On the thickness of a film with (001) faces required for a given ionisation energy of ZnS (P4_2/mnm)

This section seeks the thickness of a film with (001) faces that brings the ionisation energy of ZnS (P4_2/mnm) to 6.165 eV within 0.020 eV, using a series of PBEsol calculations in VASP. The set of settings at which calculations were possible is limited to 3.8, 7.6, 11.4 and 15.2 Å.

Calculated at 11.4 Å, the value is 6.058 eV.

This value is too low. Since a single run does not indicate in which direction to proceed, a second calculation is made at 7.6 Å, which yields 6.164 eV. Since this agrees with the target of 6.165 eV to within the tolerance, the search concludes after two runs.